This search runs through 10 crystals that contain vanadium to find a mean nearest-neighbour distance of 2.192 Å, allowing 0.020 Å. Calculations with PET-OMat-S in UPET 0.3.1 are done for one crystal at a time.

The table gives the known mean atomic mass for every candidate.

```
candidate          mean atomic mass (u)
VBC (P-6m2)                       24.59
ZrTi2TaVN5 (Imm2)                 48.89
V3Cu (Pm-3n)                      54.09
TiVMo2N4 (P-6m2)                  43.34
V3CrO8 (C2/m)                     27.73
VPt3 (Cu3Au type)                159.05
Ta5VC3N3 (Imm2)                   86.15
TaVSe5 (I4mm)                     89.54
TaVN (P4/nmm)                     81.97
Zr3VO8 (Immm)                     37.72
```

The choice is guided by earlier results for crystals that contain vanadium. In these, a higher mean atomic mass mostly accompanies a larger mean nearest-neighbour distance. The first candidate is Zr3VO8. Its mean nearest-neighbour distance comes out as 2.028 Å. The value lies below the target. Next comes V3Cu, which has a higher mean atomic mass, namely 54.09 u, and gives 2.421 Å. Joining the last two results by a straight line gives a mean atomic mass of about 44.55 u for the target. TiVMo2N4, whose mean atomic mass is 43.34 u, is the nearest remaining choice and gives 2.127 Å. A linear estimate places the target at a mean atomic mass of about 45.72 u. Among those not yet calculated, ZrTi2TaVN5 comes closest with 48.89 u. It yields 2.142 Å. No crystal was found. The mean atomic mass sought lies between 48.89 u and 54.09 u, according to the results obtained and the rule that directed the search. There is no untried candidate within these bounds. Of the crystals computed in four runs, ZrTi2TaVN5 came closest, with 2.142 Å.